The question addressed was which of 12 crystals that contain calcium would have an effective hole mass of 1.15 mₑ with a tolerance of 0.10 mₑ. Calculations with PBE in CP2K were performed on one candidate at a time.

For each candidate, the band gap obtained in earlier calculations is listed in the table that follows.

| candidate | structure | band gap (eV) |
|---|---|---|
| SrCaH4 | P4/mmm | 0.4 |
| CaSnS3 | R3m | 0.3 |
| Ca2ScTaO6 | P4/mmm | 1.9 |
| SrCaF4 | R-3m | 6.7 |
| Ca3In2N4 | C2/c | 0.8 |
| Ca2TaInO6 | P4/mmm | 1.2 |
| Ba3CaCl8 | Pm-3m | 4.7 |
| CaLi3MnN3 | R-3 | 1.1 |
| Ca2TiGeO6 | P4/mmm | 1.8 |
| CaMgTi2O6 | Imm2 | 2.3 |
| Ca2PbCl6 | P-3m1 | 4.0 |
| BaCaH4 | Pmn2_1 | 2.6 |

Earlier results for crystals that contain calcium showed that those with a larger band gap mostly had a larger effective hole mass, and this guided the choice of candidates. The first candidate was SrCaH4, whose effective hole mass came out as 0.31 mₑ. To raise the result, a candidate with a larger band gap was selected, namely CaMgTi2O6 (2.3 eV). It gave 1.11 mₑ. The crystal that met the target was CaMgTi2O6, with 1.11 mₑ, found after two runs.